For In2Cd3GeO8 (Cm), the aim is a band gap of 0.36 eV within 0.01 eV, reached by varying the biaxial strain in the (001) plane. The runs use PBEsol in VASP. Calculations are available only at the settings -1.5, -1, -0.5 and 0 %.

The first run, at 0 %, gives 0.29 eV. The value from the first run, made at the end of the available range, is too low. The search accordingly moves to the settings that remain on one side, beginning with -1 %, which gives 0.36 eV. This is within the tolerance, and the search ends after two runs.